Aim: the biaxial strain in the (001) plane that brings the mean nearest-neighbour distance of Al8CuRuMo2 (Pmm2) to 2.5796 Å, within 0.0020 Å. Method: r2SCAN in VASP 6.6.1. The protocol allows runs at -2, -1, 0, +1 and +2 % and at no other settings.

The first run, at 0 %, gives 2.5656 Å. The result so far is too low. Since stretching a crystal usually moves its atoms apart, I move to +2 %, which gives 2.5891 Å.

I estimate the target at about +1.2 % with a straight line through the previous two runs. Running at +1 %, the nearest setting, I obtain 2.5784 Å. With this the target is met, and I close the search after three runs.